### Finding the pressure that gives LaAsO4 (I4_1/amd) a chosen volume per atom

The question here is at which pressure the volume per atom of LaAsO4 (I4_1/amd) reaches 15.31 Å³, to within 0.08 Å³. We answer it with PBE+D3(BJ) calculations in SIESTA. Only a fixed set of settings is available for the runs, namely 0, 4, 8, 12 and 16 GPa.

To start, we try 12 GPa, which gives 14.01 Å³.
The result so far is too low. Since pressure lowers the volume per atom, the next setting should lie on the side that corrects this, so we ran 8 GPa, which gave 14.37 Å³.
Drawing a straight line through the last two results, we expect the target near -2.4 GPa. We take the closest setting we can, 0 GPa, and get 15.32 Å³.
The value is within the tolerance, which completes the search after three runs.

The next table gathers the runs from this section in the sequence in which they were done.

| pressure (GPa) | volume per atom (Å³) |
|---|---|
| 12 | 14.01 |
| 8 | 14.37 |
| 0 | 15.32 |